Question: which of 17 crystals that contain aluminium has a minimum direct gap of 4.2 eV, within 0.2 eV? The minimum direct gap is calculated with revPBE in GPAW, one candidate at a time. Structures were relaxed with PBEsol before these calculations. Candidates and their known mean atomic mass:

```
candidate,structure,mean atomic mass (u)
TaNbAl2S8,C2,48.7
AlN,zinc blende,20.5
Sc2AlInO6,P-6m2,32.8
AlSbO4,P-42_1m,35.5
Li3Al2GaO6,C2/m,20.0
TiAl2PbO6,P4/mmm,40.5
ScAlO3,R3c,24.0
Sc2AlBiO6,P-6m2,42.2
CaZrAl2O6,P4/mmm,28.1
Al2SbP,P3m1,51.7
AlGa5As3P3,Pmm2,57.8
LaAlO3,P3m1,42.8
AlGaIn2N4,I-4,47.8
Al2GaP3,P3m1,36.1
AlGa6InN8,Pm,42.0
Al2GaIn3N6,Cm,46.0
AlN,wurtzite,20.5
```

For crystals that contain aluminium, earlier results indicate that the minimum direct gap is mostly smaller where the mean atomic mass is higher. The search uses this to decide which candidate to try. First candidate: AlGaIn2N4, with 1.0 eV. Below the target. A lower mean atomic mass is needed, so AlN (zinc blende) comes next, with 20.5 u. Its result is 4.2 eV. This is the one that was looked for, with the target of 4.2 eV met.